Dependence of the work function of NbC (rock salt) on the thickness of a film with (001) faces

The question here is which thickness of a film with (001) faces gives NbC (rock salt) a work function of 3.676 eV, within 0.008 eV. It is answered by a series of PBE calculations in CP2K 2026.2. Calculations are available only at the settings 6.7, 8.9, 11.1 and 13.3 Å.

The first run, at 13.3 Å, gives 3.800 eV.

First run: extreme setting, value too high. Only the settings on one side remain, so 8.9 Å comes next. Result: 3.681 eV.

With 3.681 eV at 8.9 Å, the target of 3.676 eV is reached, and the search is complete after two runs.